The biaxial strain in the (001) plane at which Co2NiSi6 (I4/mmm) attains a given mean nearest-neighbour distance

At what biaxial strain in the (001) plane does the mean nearest-neighbour distance of Co2NiSi6 (I4/mmm) come to 2.3201 Å, within 0.0010 Å? This is settled by calculations with PET-OMat-S in UPET. Runs could be performed at -2, -1, 0, +1 and +2 % and at no other settings.

The search starts at +2 %, which gives 2.3281 Å. The value so far is too high. Since stretching a crystal usually moves its atoms apart, the next setting is 0 %, which gives 2.3127 Å. A linear estimate from the last two runs puts the target near +1.0 %. The closest setting available is +1 %, which gives 2.3194 Å. The search thus ends after three runs, the target of 2.3201 Å being met within the tolerance.